Task: find which of 17 crystals that contain sulfur has a band gap of 4.21 eV, within 0.08 eV. The band gap is calculated for one candidate at a time with G0W0@LDA in ABINIT. Structures used here come from an earlier relaxation with PBE+D3(BJ).

Values of mean atomic mass, available for all candidates, are given in the following table.

\begin{tabular}{lrr}
\hline
candidate & structure & mean atomic mass (u) \\
\hline
ZrSnS4 & P-3m1 & 56.4 \\
SiS2 & Ibam & 30.7 \\
W2TeS3 & P3m1 & 98.6 \\
TiSnS4 & P-3m1 & 49.1 \\
HfSnSe3S & P3m1 & 94.4 \\
GaInS2 & R3m & 62.2 \\
GeS2 & P4\_2/nmc & 45.6 \\
ZrPtS4 & P3m1 & 69.1 \\
ZrHfS4 & P-3m1 & 66.3 \\
SnS2 & I-42d & 60.9 \\
MoS2 & R3m & 53.4 \\
MoTeS & P-3m1 & 85.2 \\
Mo2TeS3 & P3m1 & 69.3 \\
ZrSnSeS3 & P3m1 & 64.2 \\
PtSnS4 & P3m1 & 73.7 \\
WSeS & P-6m2 & 98.3 \\
SnSeS & P3m1 & 76.6 \\
\hline
\end{tabular}

Guiding rule, from earlier results for crystals that contain sulfur: the mean atomic mass and the band gap mostly move in opposite directions, so a higher mean atomic mass points to a smaller band gap.

Starting with GeS2, the calculated band gap is 2.08 eV. Below target. The next candidate, SiS2, has a lower mean atomic mass of 30.7 u and returns 4.25 eV. That matches the target of 4.21 eV, so this crystal is the one sought. The search is complete after two runs.